The task: find one of 8 single layers whose maximum atomic spin moment is 1.316 μB, within 0.090 μB. We calculate candidates one by one with r2SCAN in the unnamed plane-wave code. The geometries are those relaxed with PBEsol, not with the method used for the values.

The table below shows the density of states near the Fermi level for each candidate, taken from earlier calculations.

| candidate | DOS within 0.2 eV of the Fermi level (states/eV per atom) |
|---|---|
| VPd5Br2 | 0.595 |
| ZrVTeSe3 | 0.397 |
| CrNiS2Br2 | 0.309 |
| CoPd5Br2 | 0.805 |
| NiPd5Br2 | 1.204 |
| NiCuO4 | 0.326 |
| MnCrS2Br2 | 0.292 |
| Mn2SbPSe6 | 0.230 |

For single layers, earlier results link the two properties: when the density of states near the Fermi level is higher, the maximum atomic spin moment is mostly smaller. We choose candidates with this in mind. First we calculate CoPd5Br2. We get 2.445 μB. Above the target. Next comes NiPd5Br2, with a higher density of states near the Fermi level of 1.204 states/eV per atom. It gives 1.348 μB. That matches the target of 1.316 μB, and we stop here after two runs.